This entry records a search among 13 films that contain nitrogen for one with a minimum direct gap of 0.948 eV, within 0.070 eV. Candidates are calculated one after another with PBEsol, using VASP. Each candidate's mean nearest-neighbour distance is already known from earlier work and is given in the table below.

| candidate | crystal structure | film | mean nearest-neighbour distance (Å) |
|---|---|---|---|
| Sr2ZrHfN4(010) | C2/m | 6.7 Å | 2.1680 |
| YSc3InN5(010) | Imm2 | 6.9 Å | 2.2266 |
| ZnCdNF(11-20) | P3m1 | 6.8 Å | 2.0280 |
| ScAlGaN3(010) | Imm2 | 8.7 Å | 2.0710 |
| LiZnN(110) | half-Heusler | 6.9 Å | 1.9819 |
| Sc2AlN3(100) | Cmc2_1 | 10.6 Å | 1.9654 |
| GaInSbN(11-20) | P3m1 | 7.8 Å | 2.1322 |
| AlGaAsN(11-20) | R3m | 5.3 Å | 2.0208 |
| Al3SbPN(010) | Cm | 5.4 Å | 2.0861 |
| GaAlN2(11-20) | R3m | 9.4 Å | 1.8633 |
| NaLiAsPN4(100) | I-4 | 9.9 Å | 1.7883 |
| Si2N2O(110) | Cmc2_1 | 9.4 Å | 1.6558 |
| Ga3AsN2(100) | Imm2 | 6.9 Å | 1.9843 |

Earlier results for films that contain nitrogen show that those with a larger mean nearest-neighbour distance mostly have a smaller minimum direct gap, which guides the choice of candidate.

ZnCdNF(11-20) is tried first and gives 0.217 eV. Since this lies below the target, the next candidate is GaAlN2(11-20), with a smaller mean nearest-neighbour distance of 1.8633 Å. It gives 2.156 eV. A linear estimate from the last two results points to a mean nearest-neighbour distance of roughly 1.9659 Å. The closest remaining candidate is Sc2AlN3(100), at 1.9654 Å, which gives 0.914 eV. This crystal is therefore the one that was looked for, and no further candidates need checking.